## Searching films that contain tin for a wanted electron affinity

The task is to find a crystal with an electron affinity of 5.445 eV among 15 films that contain tin. A result within 0.070 eV counts. We run PBEsol in VASP 6.6.1, one candidate at a time. From earlier calculations, we have the following values of mean nearest-neighbour distance.

| candidate | crystal structure | film | mean nearest-neighbour distance (Å) |
|---|---|---|---|
| SnGeSiC(11-20) | P3m1 | 7.4 Å | 2.0460 |
| ZrSnS4(110) | – | 8 Å, S at the surface | 2.4422 |
| BaSrTiSnO6(100) | I-4 | 11.3 Å | 2.0596 |
| SnS(010) | Pnma | 8.0 Å | 2.5574 |
| ZnSnAs2(110) | I-42d | 8.3 Å | 2.4805 |
| Cs2SnBrCl5(100) | I4mm | 14.8 Å | 2.7168 |
| Ge2SnN4(010) | P2_1/m | 6.4 Å | 1.8223 |
| MgSnN2(11-20) | P3m1 | 6.8 Å | 2.0101 |
| Sn3Te2Se(11-20) | P-3m1 | 8.7 Å | 2.8671 |
| TiSnO4(100) | I-4m2 | 7.7 Å | 1.9158 |
| SnPbTeS(11-20) | R3m | 4.3 Å | 2.7181 |
| TiSnSe4(110) | Imma | 10.4 Å | 2.5113 |
| SnPb3Te2Se2(100) | C2/m | 7.2 Å | 2.9371 |
| Hf3Sn3S10O2(110) | – | 8 Å, O at the surface | 2.3160 |
| SnSiO4(100) | I-4 | 7.9 Å | 1.6844 |

Among films that contain tin, a larger mean nearest-neighbour distance mostly goes with a smaller electron affinity. This guides our choice.

Candidate one is Hf3Sn3S10O2(110), with a result of 5.121 eV. To bring the value up, the next candidate has a smaller mean nearest-neighbour distance: BaSrTiSnO6(100) (2.0596 Å). The result is 3.612 eV. This is a setback. BaSrTiSnO6(100) took us away from the target, against the rule of thumb. The mean nearest-neighbour distance alone does not decide the result. We go on. With the result below the target, the search moved to SnSiO4(100), whose mean nearest-neighbour distance is smaller at 1.6844 Å, and obtained 5.412 eV. This crystal is the one we were looking for.